The search looks among 8 films with (101) faces for one with an ionisation energy of 6.973 eV, to within 0.100 eV. Candidates are calculated one after the other with PBE in CP2K 2026.2. The candidates and their mean nearest-neighbour distance, as found in earlier calculations, are as follows.

| candidate | crystal structure | film | mean nearest-neighbour distance (Å) |
|---|---|---|---|
| HfO2(101) | – | 9 Å, O at the surface | 2.05 |
| Hf3Se2O4(101) | – | 9 Å, Se at the surface | 2.29 |
| BaZn2As2(101) | – | 12 Å, As at the surface | 2.69 |
| Hf3S2O4(101) | – | 9 Å, S at the surface | 2.25 |
| SrNi2As2(101) | I4/mmm | 3.9 Å | 2.44 |
| BaRu2As2(101) | I4/mmm | 4.0 Å | 2.64 |
| Bi2SeO2(101) | I4/mmm | 7.5 Å | 2.36 |
| Ba3Zn6As4P2(101) | – | 12 Å, P at the surface | 2.64 |

Among films with (101) faces, a larger mean nearest-neighbour distance has mostly gone with a lower ionisation energy in earlier results, and the search uses this as a guide.

For the first candidate, BaRu2As2(101), the result is 4.200 eV. Too low, so HfO2(101) is tried next, with a smaller mean nearest-neighbour distance of 2.05 Å. Its result is 6.921 eV. That matches the target of 6.973 eV, and the search stops with this crystal.